The question is which strain along [001] under uniaxial stress brings the transverse strain of TiVCN (P4/mmm) to -0.361 %, within 0.040 %. Calculations with LDA in CP2K answer it. Runs are possible only at -2, -1, +1 and +2 %.

Run one is at -2 %. It gives 0.389 %. The value so far is too high. It is known that a crystal that is stretched in one direction usually shrinks across it. This points to -1 %. The run there gave 0.191 %. A straight line through the last two results points to roughly +1.8 %. The next run uses +2 %, the nearest setting. It yields -0.352 %. This is close enough to -0.361 %. The search is complete.

For reference, each run from the steps above is listed here in sequence.

| strain (%) | transverse strain (%) |
|---|---|
| -2 | 0.389 |
| -1 | 0.191 |
| 2 | -0.352 |